## Which thickness of a film with (10-10) faces brings the electron affinity of CdTe (wurtzite) to its target value

Our aim was to locate the thickness of a film with (10-10) faces at which CdTe (wurtzite) has an electron affinity of 3.75 eV, allowing a deviation of 0.03 eV, and we did this through a series of HSE06@PBE calculations in GPAW. The geometries entering these calculations come from an earlier relaxation with PBE. Only the settings 4, 8.1, 12.1 and 16.2 Å were available for runs, and no values between them have been computed.

A first run at 12.1 Å yielded 3.90 eV. Since the value was above the target and one run alone gave no indication of direction, we tried 8.1 Å next and obtained 3.75 eV. This lies within the tolerance, so the search ended here after two runs.